Looking for the thickness of a film with (100) faces that gives SnO2 (rutile) the wanted mean nearest-neighbour distance

Goal for SnO2 (rutile): find the thickness of a film with (100) faces at which its mean nearest-neighbour distance reaches 2.0516 Å, within 0.0010 Å. We calculate this with MACE-MPA-0+D3(BJ) in MACE. The available settings are limited to 4.8, 7.3, 9.7 and 12.1 Å, and the answer must be sought among these.

We started at 12.1 Å and got 2.0560 Å. Since the first run already used an extreme setting and its value was too high, the search can only move one way. 9.7 Å is next and gives 2.0518 Å. This falls within the tolerance of the target, and the search ends after two runs.